The question addressed here is what biaxial strain in the (11-20) plane gives CoRh (R-3m) a mean nearest-neighbour distance of 2.452 Å, within 0.004 Å. It is answered by a sequence of MACE-MPA-0 calculations in MACE. Calculations are available only at the following settings: -3, -2, -1 and 0 %.

The initial setting is 0 %, and the corresponding result is 2.528 Å. So far the result is too high. It is known that stretching a crystal usually moves its atoms apart. The search therefore moves to −2 %, which yields 2.479 Å. A straight line through the last two runs reaches the target at about −3.1 %. The nearest available setting is −3 %, which gives 2.454 Å. This is close enough to the target of 2.452 Å to satisfy the tolerance. The search therefore ends, having required three runs.